### ZrHf3Te4Se4 (single layer): determination of the biaxial strain in its plane that yields a specified mean nearest-neighbour distance

At which biaxial strain in its plane does ZrHf3Te4Se4 (single layer) attain a mean nearest-neighbour distance of 2.7664 Å, within 0.0020 Å? The question was addressed by a series of PET-OMat-S calculations in UPET 0.3.1. No settings other than -3, -1.5, 0, +1.5 and +3 % are accessible in the calculations.

The search was started at 0 %, where a value of 2.7568 Å was obtained. It is known that stretching a crystal usually moves its atoms apart. Because the current value is too low, +3 % was chosen next, and it yielded 2.7792 Å. A linear estimate from the last two results places the target near +1.3 %. The closest available setting is +1.5 %, which gave 2.7675 Å. With this result inside the tolerance, the search was concluded after three runs.